The aim was to find the thickness of a hydrogen-capped film with (11-20) faces at which SiC (wurtzite) has an ionisation energy of 5.48 eV, to within 0.02 eV, using PBE calculations in GPAW. The available runs are restricted to 4.6, 6.2, 7.7 and 9.3 Å, and intermediate settings were not computed.

At 9.3 Å, the starting point, the result is 5.08 eV.

With the first run at an extreme setting giving too low a value, there was only one way to go, and 6.2 Å was run next, giving 5.28 eV.

That step went the right way but not far enough, so we moved further to 4.6 Å, which gives 5.48 eV.

The target, 5.48 eV, is thus reached within the tolerance after three runs, and the search ends.

The table below lists all runs described above, in the order in which they were made.

```
thickness (Å)  ionisation energy (eV)
9.3                              5.08
6.2                              5.28
4.6                              5.48
```